At which pressure does the density of Ru (hcp) reach 12.60 g/cm³, within 0.02 g/cm³? I answer this question with calculations using PET-MAD-S 1.6 in UPET 0.3.1. Calculations are available only at the following settings: 0, 2, 4, 6 and 8 GPa.

At 0 GPa, the starting point, the result is 12.42 g/cm³. It is known that pressure raises the density. With the current value too low, this points me towards 4 GPa, where the result is 12.60 g/cm³. I thus arrive at 4 GPa, where the value of 12.60 g/cm³ satisfies the target of 12.60 g/cm³.